# Target Drude plasma energy for Ga2Pt (antifluorite): scan of biaxial strain in the (110) plane

Which biaxial strain in the (110) plane gives Ga2Pt (antifluorite) a Drude plasma energy of 8.27 eV within 0.01 eV? Runs with PBEsol in GPAW answer this. Only the settings -2, -1, 0, +1 and +2 % are available for runs.

The first run, at +2 %, gives 8.19 eV. With the value from the extreme setting too low, the search moves inward to +1 %, which gives 8.24 eV. The last two runs, joined by a straight line, put the target near +0.4 %. At 0 %, the closest setting available: 8.27 eV. That matches 8.27 eV within tolerance, and the search stops here, after three runs.